# Looking among crystals of three elements for a given mean nearest-neighbour distance

Among 9 crystals of three elements, I want the one whose mean nearest-neighbour distance comes to 2.0958 Å within 0.0300 Å. The mean nearest-neighbour distance is calculated with AM05 in SIESTA 5.4.2, candidate by candidate. I already have the mean atomic mass for each of them:

```
candidate	mean atomic mass (u)
Na3SbS4 (I-43m)	39.87
VMoN2 (P6_3/mmc)	43.73
AlIn2P3 (Imm2)	58.26
Ta4Co7Cu (C2/m)	99.99
Mn2NCl (P3m1)	39.83
Li6AsP (P-6m2)	18.44
TlPbI3 (Cmcm)	158.46
Cd3PbSe4 (Amm2)	107.54
Cd4Te3Se (Pmm2)	113.93
```

I go by a trend from earlier results for crystals of three elements: the ones with a higher mean atomic mass mostly also have a larger mean nearest-neighbour distance.

The first crystal I calculate is Cd4Te3Se, with a mean nearest-neighbour distance of 2.7269 Å. Too high. I switch to a lower mean atomic mass, choosing Mn2NCl at 39.83 u: 1.9500 Å. Taking the last two results as a straight line, the target lies at a mean atomic mass near 53.74 u, so I calculate AlIn2P3 (58.26 u) next: 2.4355 Å. Drawing a straight line through the last two points, I expect the target near a mean atomic mass of 45.36 u. I take VMoN2 (43.73 u) and get 2.0751 Å. This is the crystal sought. Search finished after four runs.